The task is to find a crystal among 11 crystals of two elements whose basal-plane thermal expansion coefficient at 300 K is 11.43 ×10⁻⁶/K. A deviation of 0.40 ×10⁻⁶/K is allowed. We calculate one candidate after another with PBEsol in Quantum ESPRESSO.

For each candidate, the bulk modulus is already known from previous calculations. The table collects them.

| candidate | structure | bulk modulus (GPa) |
|---|---|---|
| PdS | P4_2/mmc | 116 |
| WMo | P4/nmm | 305 |
| CuIr | WC type | 269 |
| NbAl3 | I4/mmm | 134 |
| CuI | wurtzite | 50 |
| YGa2 | P6/mmm | 82 |
| Ba2Hg | I4/mmm | 18 |
| AlN | R3m | 202 |
| NiTe | NiAs type | 121 |
| SiO2 | rutile | 293 |
| NbRh | P4/mmm | 245 |

Earlier data on crystals of two elements help here. In these, the basal-plane thermal expansion coefficient at 300 K is mostly smaller where the bulk modulus is higher. This tells us which candidate to try. First comes SiO2. The calculated basal-plane thermal expansion coefficient at 300 K is 5.43 ×10⁻⁶/K. The result is below the target. The next candidate should have a lower bulk modulus. We take AlN, whose bulk modulus is 202 GPa. It gives 3.26 ×10⁻⁶/K. AlN did not behave as the rule of thumb predicts. Its result moved away from the target. The bulk modulus is only a rough guide. We go on. We are below the target. Next is CuI, with a lower bulk modulus of 50 GPa. Its result is 13.29 ×10⁻⁶/K. A straight line through the last two results puts the target at a bulk modulus of about 78 GPa. Of the remaining candidates, YGa2 comes nearest, with 82 GPa. It gives 11.50 ×10⁻⁶/K. The value agrees with 11.43 ×10⁻⁶/K within the tolerance. So this crystal is the one we wanted.